For LuNi2B2C (I4/mmm) we ask which biaxial strain in the (110) plane gives a mean nearest-neighbour distance of 1.8376 Å within 0.0008 Å. The answer comes from a series of PBE calculations carried out in VASP. We can only run the calculation at the following settings: -1, -0.5, 0, +0.5 and +1 %.

The first run, at 0 %, gives 1.8494 Å. The value so far is too high. Since stretching a crystal usually moves its atoms apart, the next run uses −0.5 %, which gives 1.8436 Å. From the last two runs, a straight line suggests −1.02 %. We take the nearest available setting, −1 %, and obtain 1.8379 Å. Since this lies within the tolerance, we stop here.